Matching a required bulk modulus within crystals of space group P4/mmm

Of 10 crystals of space group P4/mmm, which reaches a bulk modulus of 89.24 GPa, within 5.00 GPa? Calculations with AM05 in SIESTA 5.4.2 answer this, one candidate at a time. The mean nearest-neighbour distance of each candidate, known from earlier calculations, is listed below.

| candidate | mean nearest-neighbour distance (Å) |
|---|---|
| LiInS | 2.55 |
| Pb2SeS | 3.03 |
| YAlN2 | 2.28 |
| KBaI2Br | 3.48 |
| KGeI2Br | 3.07 |
| TiSF2 | 2.04 |
| Ba2ZrSnO6 | 2.26 |
| Y2PS | 2.77 |
| RbMg4As2P | 2.79 |
| K2ICl | 3.41 |

Earlier results for crystals of space group P4/mmm show that a larger mean nearest-neighbour distance mostly goes with a lower bulk modulus. This guides the choice of candidates.

RbMg4As2P is calculated first and gives 26.31 GPa. The value lies below the target, so YAlN2 is chosen for its smaller mean nearest-neighbour distance, 2.28 Å. It yields 181.90 GPa. Drawing a straight line through the two most recent results points to a mean nearest-neighbour distance of roughly 2.58 Å. Among the candidates left, LiInS lies closest, at 2.55 Å, and its calculation returned 31.68 GPa. No candidate was found for the target of 89.24 GPa. The expected mean nearest-neighbour distance lies between 2.28 Å and 2.55 Å, as set by the results and the search rule, and no untried candidate has a value there. LiInS came closest, with 31.68 GPa.